**Screening of films with (100) faces for a target ionisation energy**

From a set of 11 films with (100) faces, a crystal with an ionisation energy of 4.32 eV, within 0.10 eV, is to be found by successive r2SCAN calculations with VASP. The crystal structures were not relaxed in these calculations but taken from a prior relaxation with PBEsol.

Values of the band gap from earlier calculations are given below for all candidates.

| candidate | crystal structure | film | band gap (eV) |
|---|---|---|---|
| BaIF(100) | P4/nmm | 11.5 Å | 4.3 |
| CdCu2SiTe4(100) | I-42m | 15.2 Å | 0.8 |
| Rb2CdCl4(100) | I4/mmm | 5.2 Å | 4.3 |
| HfSiO4(100) | P4/nbm | 7.5 Å | 4.5 |
| AlH3(100) | Pnnm | 8.1 Å | 3.1 |
| AlGaInBiSb4(100) | I-4 | 12.8 Å | 0.7 |
| BaAl2Te4(100) | I422 | 16.9 Å | 2.1 |
| GaPO4(100) | I-4 | 4.9 Å | 3.6 |
| SrHfO3(100) | I4/mcm | 5.7 Å | 4.2 |
| CuBiTeO(100) | P4/nmm | 8.0 Å | 0.2 |
| Zn3Hg2Te5(100) | I-4m2 | 8.8 Å | 1.3 |

Among films with (100) faces, a higher ionisation energy has mostly been found together with a larger band gap in earlier work. The selection is guided accordingly.

For Rb2CdCl4(100), chosen as the starting candidate, the ionisation energy is found to be 6.68 eV.

The value exceeds the target, so a candidate with a smaller band gap is chosen. For Zn3Hg2Te5(100) (1.3 eV), 5.14 eV is obtained.

As the result is too high, CuBiTeO(100) is calculated next, its band gap of 0.2 eV being smaller. It yields 3.86 eV.

Taking a straight line through the preceding two results, a band gap near 0.6 eV is predicted. Among the remaining crystals, AlGaInBiSb4(100) (0.7 eV) is nearest and yields 5.06 eV.

The wanted crystal could not be located among the candidates examined. It is inferred from the results and the governing rule that its band gap lies between 0.2 eV and 0.7 eV, a range in which no untried candidate is found. Across the four runs performed, the closest value, 3.86 eV, was computed for CuBiTeO(100).